Out of 12 crystals of four elements, which has a formation energy of -2.48 eV/atom, within 0.10 eV/atom? I computed candidates one after another with PBEsol in VASP.

The table gives the mean atomic mass, known beforehand for all candidates.

```
candidate,structure,mean atomic mass (u)
Sr2LiReO6,I4/m,46.4
CdPb3Te3Se,P4/mmm,149.5
Sr2ScVO6,I4/m,36.7
CdAg2SiSe4,Ama2,84.0
SrHf2CdO6,Fm-3m,65.3
HfFeNiSi2,Cccm,69.8
TiSn3Se4S4,C2/m,70.7
MgCdHg4O6,P3m1,86.3
Zr4Nb2C3N3,P3m1,52.4
InB4Sb4P,I-4,67.6
Sr2CuBiO6,Fm-3m,54.4
In4Cu4Se7S,Imm2,81.1
```

Going by past results for crystals of four elements, those with a higher mean atomic mass mostly show a higher formation energy, and the candidate is chosen accordingly.

The first candidate is CdPb3Te3Se, with a formation energy of -0.34 eV/atom.

Too high. A lower mean atomic mass should help, so MgCdHg4O6 (86.3 u) comes next and yields -0.74 eV/atom.

Above the target. A lower mean atomic mass is tried with Sr2ScVO6 (36.7 u), which gives -3.09 eV/atom.

A straight line through the last two results puts the target at a mean atomic mass of about 49.6 u. Closest among those left is Zr4Nb2C3N3 (52.4 u), which gives -1.32 eV/atom.

A linear estimate from the last two points gives a mean atomic mass of about 42.1 u. Sr2LiReO6 (46.4 u) is nearest and gives -2.42 eV/atom.

So this one matches -2.48 eV/atom, and the search ends here.